Which of 8 crystals of four elements has a band gap of 2.6 eV, within 0.2 eV? We calculate the band gap with r2SCAN in VASP, one candidate at a time. The structures come from an earlier relaxation with PBE.

Our starting point is the mean atomic mass of each candidate, listed below.

\begin{tabular}{lr}
\hline
candidate & mean atomic mass (u) \\
\hline
Ba2WMoO8 (I-4) & 56.87 \\
ZrHfCo4Si4 (C2/m) & 61.78 \\
SrLi2Ta2O7 (I4/mmm) & 47.95 \\
La2AlGaO6 (R-3) & 47.05 \\
HfTiZn2O6 (C2/m) & 45.31 \\
Zn6Cu2CO (P4/mmm) & 54.74 \\
Ba2RuSnO6 (P4/mmm) & 59.04 \\
Y2ScInN4 (R-3m) & 49.20 \\
\hline
\end{tabular}

For crystals of four elements, earlier results link a higher mean atomic mass to a smaller band gap in most cases. We let this steer the search. For La2AlGaO6, our first candidate, the band gap is 4.9 eV. Since the value lies above the target, we move to a higher mean atomic mass and take Zn6Cu2CO, at 54.74 u. It yields 0.0 eV. The last two results, on a straight line, place the target at a mean atomic mass near 50.66 u. Y2ScInN4 lies closest with 49.20 u and gives 1.2 eV. Too low. A lower mean atomic mass should help, so we try SrLi2Ta2O7 (47.95 u) and get 2.6 eV. So this is the crystal we want. The search takes four runs in total.